The aim was to find which of 12 crystals of space group P6_3/mmc had a band gap of 0.562 eV, within 0.060 eV. The band gap was calculated with rVV10 in VASP for one candidate at a time. The following table records the mean nearest-neighbour distance of the candidates, taken from calculations made earlier.

\begin{tabular}{lr}
\hline
candidate & mean nearest-neighbour distance (Å) \\
\hline
Si & 2.37 \\
HfSe2 & 2.73 \\
MoS2 & 2.44 \\
ReTe2 & 2.74 \\
MoTe2 & 2.77 \\
WO2 & 2.07 \\
GaP & 2.27 \\
InSe & 2.70 \\
Cr3Pt & 2.50 \\
AlS & 2.34 \\
BN & 1.45 \\
MoSe2 & 2.57 \\
\hline
\end{tabular}

In earlier results for crystals of space group P6_3/mmc, crystals whose mean nearest-neighbour distance was larger mostly had a smaller band gap. Candidates were chosen with this in mind.

Starting with Cr3Pt, the calculation gave 0.000 eV. As the value fell short of the target, the next candidate was GaP, whose mean nearest-neighbour distance was smaller at 2.27 Å. The result was 0.511 eV. This crystal matched the target of 0.562 eV, and the search ended after two runs.